The question is which of 14 crystals with the Heusler structure that contain indium has an elastic constant C11 of 66.24 GPa, within 6.00 GPa. The elastic constant C11 is calculated with MACE-MPA-0 in MACE 0.3.16, one candidate at a time. For reference, the table gives the mean nearest-neighbour distance of all candidates. The numbers are from earlier calculations.

```
candidate	mean nearest-neighbour distance (Å)
TmInAg2	3.009
Lu2MgIn	3.204
Ca2LiIn	3.362
Li2TmIn	2.947
GdLuIn2	3.254
MgInNi2	2.681
MnInCu2	2.700
MnInNi2	2.631
Mg2MnIn	2.961
InFeCo2	2.589
MnInCo2	2.608
Ba2NdIn	3.729
TmInAu2	3.010
Ca2NdIn	3.436
```

The choice of candidate relies on earlier results for crystals with the Heusler structure that contain indium. In those results, the elastic constant C11 is mostly lower where the mean nearest-neighbour distance is larger.

Candidate one is MnInCo2. Its calculated elastic constant C11 is 180.97 GPa.

The last result is too high. A larger mean nearest-neighbour distance should help, so GdLuIn2 (3.254 Å) is calculated. It gives 57.83 GPa.

A straight line through the last two results puts the target at a mean nearest-neighbour distance of about 3.210 Å. Of the crystals left, Lu2MgIn comes nearest, with 3.204 Å. It gives 67.84 GPa.

This crystal reaches 66.24 GPa within the tolerance. The search stops here.